Which strain along [0001] under uniaxial stress gives GeTe (R3m) a density of 5.93 g/cm³, within 0.01 g/cm³? We answer this with PET-MAD-S 1.6 calculations in UPET 0.3.1. Here the calculation accepts only a few settings, namely -1.2, 0, +1.2 and +2.4 %.

A first calculation at −1.2 % gives 6.01 g/cm³. The value so far is too high. Since stretching a crystal usually lowers its density, we move to +1.2 %, which gives 5.93 g/cm³. This result meets the target within the tolerance, and the search ends.